Using SevenNet 0.13.0 with SevenNet-l3i5, I determine which of 16 crystals that contain strontium has a maximum zone-centre phonon frequency without LO shift of 725.5 cm⁻¹, to within 20.0 cm⁻¹, by calculating one candidate after another. For each candidate the volume per atom is available from earlier calculations and is listed here.

```
candidate            volume per atom (Å³)
Sr2RuBiO6 (C2/m)                    14.75
SrZn2CO (P3m1)                      14.90
Sr4ZrO6 (R-3c)                      16.28
Sr2PdSe3 (Immm)                     27.92
Sr2ZrSnO6 (Pmna)                    14.10
SrZn2Ga2 (P4/nmm)                   20.93
Sr2NbRuO6 (P4/mmm)                  13.18
SrCa2Zr3O9 (P4/mmm)                 14.55
SrHf2PbO6 (Amm2)                    14.41
BaSrCuO3 (Pmmn)                     16.31
Sr2AsF (P4/mmm)                     26.53
Sr3HfSnO7 (I4mm)                    14.88
SrHf2CdO6 (Fm-3m)                   14.01
SrCa2F6 (P-3m1)                     14.90
Sr3MgNb2O9 (P-3m1)                  13.37
Sr3Ti2NbO9 (P4/mmm)                 12.78
```

Earlier results for crystals that contain strontium show that those with a larger volume per atom mostly have a lower maximum zone-centre phonon frequency without LO shift. I use this to guide the choice of the next candidate.

Run 1: SrHf2CdO6, with a maximum zone-centre phonon frequency without LO shift of 864.2 cm⁻¹. Since the result exceeds the target, I choose Sr4ZrO6, with a larger volume per atom of 16.28 Å³. It yields 591.9 cm⁻¹. With the result below the target, I go to a smaller volume per atom and calculate Sr2ZrSnO6 (14.10 Å³). It gives 790.3 cm⁻¹. From a straight line through the previous two points, I expect the target at a volume per atom of roughly 14.81 Å³. I calculate Sr2RuBiO6 (14.75 Å³), the nearest one left, and obtain 622.5 cm⁻¹. The last value is too low. I continue with SrHf2PbO6, whose volume per atom of 14.41 Å³ is smaller, and get 726.6 cm⁻¹. That matches the target of 725.5 cm⁻¹ within the tolerance, and I stop after five runs.